**Screening crystals of space group Amm2 by density**

Among 10 crystals of space group Amm2, which one reaches a density of 8.4 g/cm³ within 0.2 g/cm³? The density is calculated for a single candidate at a time, using EAM in LAMMPS. The mean atomic mass needs no new calculation. The values for all candidates are these:

```
candidate,mean atomic mass (u)
Co2NiPt,92.9
Fe3Ni5Pt4,103.4
Fe3Ni5Pt8,126.4
TiTaMo4,102.1
Co2Ni2Pd3Pt,93.7
FeCo9,58.6
FeCo,57.4
Co9Cu,59.4
TiAl4Cu,36.6
Fe3NiPdPt,88.0
```

To choose the next candidate, we rely on a trend seen in earlier results for crystals of space group Amm2: a higher mean atomic mass mostly comes with a higher density.

For the first candidate, FeCo9, the calculation gives 8.7 g/cm³.

Too high, so we move to a lower mean atomic mass and try FeCo (57.4 u). Its result is 8.4 g/cm³.

So this is the crystal in question, and no further candidates need to be checked.